Which of 12 crystals of three elements has a maximum zone-centre phonon frequency without LO shift of 383.20 cm⁻¹, within 20.00 cm⁻¹? I calculate the maximum zone-centre phonon frequency without LO shift candidate by candidate with PET-OMat-S in UPET 0.3.1. The mean atomic mass is already known for each candidate:

```json
[
  {"candidate": "CrAlFe2", "structure": "Heusler", "mean atomic mass (u)": 48},
  {"candidate": "ScGaN2", "structure": "P3m1", "mean atomic mass (u)": 36},
  {"candidate": "V2AgSb3", "structure": "P-4m2", "mean atomic mass (u)": 96},
  {"candidate": "CoIr2Si6", "structure": "P-3m1", "mean atomic mass (u)": 68},
  {"candidate": "Ni3RuSi4", "structure": "R3", "mean atomic mass (u)": 49},
  {"candidate": "CoIr2Si6", "structure": "I4/mmm", "mean atomic mass (u)": 68},
  {"candidate": "Al6NiPt", "structure": "P-6m2", "mean atomic mass (u)": 52},
  {"candidate": "Cu6TeS5", "structure": "P3m1", "mean atomic mass (u)": 56},
  {"candidate": "SmBiTe", "structure": "P4/nmm", "mean atomic mass (u)": 162},
  {"candidate": "WMoO6", "structure": "P4/n", "mean atomic mass (u)": 47},
  {"candidate": "FePd6Pt", "structure": "Cmcm", "mean atomic mass (u)": 111},
  {"candidate": "Al2Co2Ag", "structure": "R-3m", "mean atomic mass (u)": 56}
]
```

I guide the choice by a trend seen in earlier results for crystals of three elements: those with a higher mean atomic mass mostly have a lower maximum zone-centre phonon frequency without LO shift.

1. My first calculation is for V2AgSb3. It gives 227.73 cm⁻¹.
2. The last value is too low. I continue with CoIr2Si6 (P-3m1), whose mean atomic mass of 68 u is lower, and get 360.27 cm⁻¹.
3. Since the result falls short of the target, I choose Cu6TeS5, with a lower mean atomic mass of 56 u. It yields 323.25 cm⁻¹.
4. For Cu6TeS5, the value went the wrong way, contrary to the rule of thumb, so the mean atomic mass does not decide everything. I go on. With the result below the target, I go to a lower mean atomic mass and calculate WMoO6 (47 u). It gives 982.71 cm⁻¹.
5. Too high. The next candidate has a higher mean atomic mass: Al6NiPt (52 u). The result is 383.78 cm⁻¹.

This is the crystal sought. The search is complete.